Strain normal to the plane of Si2Ge3Sn (Cc) as a function of biaxial strain in the (001) plane

Which biaxial strain in the (001) plane brings the strain normal to the plane of Si2Ge3Sn (Cc) to 1.15 %? We accept results within 0.10 %. Each run is done with tblite at the GFN1-xTB level. Runs can be done at -1.5, -0.75, +0.75 and +1.5 % and nowhere else. Any answer has to come from one of these settings.

The search begins at +1.5 %, with a result of -1.06 %.

The last result is too low. The relevant physics is that a crystal that is stretched in a plane usually gets thinner across it. -0.75 % lies on the side this suggests. Its result is 0.55 %.

A linear estimate from the last two points puts the target near -1.59 %. We run -1.5 %, the closest setting. It gives 1.13 %.

That is within the tolerance of the target. The search ends here.